## Tuning the mean nearest-neighbour distance of ZrSeS (single layer) through the biaxial strain in its plane

We want to find the biaxial strain in its plane at which the mean nearest-neighbour distance of ZrSeS (single layer) reaches 2.5914 Å, within 0.0020 Å. To answer this, we run WC calculations in Quantum ESPRESSO 7.5. The settings open to us are limited to -1.5, 0, +1.5 and +3 %, so only these can be considered.

At -1.5 %, the first calculation yields 2.5808 Å.

The result is too low. Physics helps with the next choice here: stretching a crystal usually moves its atoms apart. Following this, we move to +1.5 %, which gives 2.6032 Å.

Fitting a straight line to the last two points, we expect the target at roughly -0.1 %. The closest available choice, 0 %, yields 2.5919 Å.

This is within the tolerance, so the search ends here.